### Biaxial strain in the (100) plane as a control on the strain normal to the plane of Rb2S3 (Cmc2_1)

This search looks for the biaxial strain in the (100) plane that brings the strain normal to the plane of Rb2S3 (Cmc2_1) to -0.3 % within 0.1 %. All runs use PBE in VASP. The available settings were limited to -1, -0.5, +0.5 and +1 %.

At +1 %, the first run yields -0.7 %. It is known that a crystal that is stretched in a plane usually gets thinner across it. With the current value too low, this points to -0.5 %, and the result there is 0.3 %.

The last two runs, joined by a straight line, point to about +0.40 %. The run is made at +0.5 %, the nearest available setting, with a result of -0.3 %. That result lies close enough to -0.3 %, so no further run is needed.

All runs described above are listed below in the order in which they were made.

| strain (%) | normal strain (%) |
|---|---|
| 1 | -0.7 |
| -0.5 | 0.3 |
| 0.5 | -0.3 |